Search over biaxial strain in the (100) plane for a given volume per atom of Hf2CN (Pmmn)

This search determines the biaxial strain in the (100) plane that gives Hf2CN (Pmmn) a volume per atom of 12.02 Å³ within 0.02 Å³. Each run is a PBE calculation in Quantum ESPRESSO 7.5. The available settings are limited to -2.4, -1.6, -0.8 and 0 %.

The first run, at 0 %, gives 12.18 Å³.

The value so far is too high. Since stretching a crystal usually gives it more volume, the next setting is −0.8 %, which gives 12.03 Å³. This meets the target within the tolerance. The search ends after two runs.